The question was at which thickness of a film with (10-10) faces the surface energy of PtTeSe (P-3m1) would come to 0.65 J/m², with a tolerance of 0.01 J/m². Calculations with PET-OMAD-S in UPET were used to answer it. Calculations were possible only at 6.8, 10.2, 13.6 and 17 Å, so the search was restricted to these settings.

Starting at 17 Å, the calculation returned 0.75 J/m². The opening run sat at one end of the range of settings, and its result was too high. That left settings on one side only, and the run at 10.2 Å that followed gave 0.65 J/m². With this result inside the tolerance, the search was complete after two runs.